It is to be found which of 9 crystals that contain silicon reaches a volume per atom of 13.5 Å³ to within 0.3 Å³. For this, SevenNet-l3i5 calculations in SevenNet are run on one candidate at a time. The mean atomic mass of each candidate is already known and is listed below.

| candidate | mean atomic mass (u) |
|---|---|
| Zr10AlSi6Sn (P-31m) | 68.1 |
| Ti2Ni2SiGe (Pmn2_1) | 52.3 |
| Si3GeO8 (P312) | 23.7 |
| La2MnCoSiGe (Pm) | 82.1 |
| CoNi2PtSi4 (Pm) | 60.5 |
| NiPdSiGe (Pm) | 66.5 |
| TiVSi2Ge2 (F222) | 50.0 |
| CdSiSb2 (I-42d) | 96.0 |
| HfTi3Si8 (C222) | 45.6 |

Earlier results for crystals that contain silicon show that those with a higher mean atomic mass mostly have a larger volume per atom. This trend is used to guide the choice of candidates. A first calculation was made for NiPdSiGe, giving 14.4 Å³. The last result lies above the target, which points to a crystal with a lower mean atomic mass. Ti2Ni2SiGe, at 52.3 u, produces 13.6 Å³. The target of 13.5 Å³ is met by this crystal, so the search is ended here.